Search over pressure for a specified band gap of NbAlO4 (P-4m2)

Using G0W0@PBEsol in VASP, runs on NbAlO4 (P-4m2) are made at several values of pressure until the band gap comes to 3.809 eV, within 0.010 eV. The structures used here are those obtained from a relaxation with PBE. It should be recorded that runs were possible at 0, 5, 10 and 20 GPa and at no other settings.

At 0 GPa, the result was 3.575 eV. Since the first run already sat at the end of the range and fell short of the target, the only settings left to test are on the opposite side. Setting 5 GPa was taken next and gave 3.651 eV. According to a linear estimate based on the last two runs, the target lies at about 15.4 GPa. The nearest possible setting is 20 GPa, and it gave 3.804 eV. This result falls within the accepted tolerance around the target of 3.809 eV. No further setting was tested.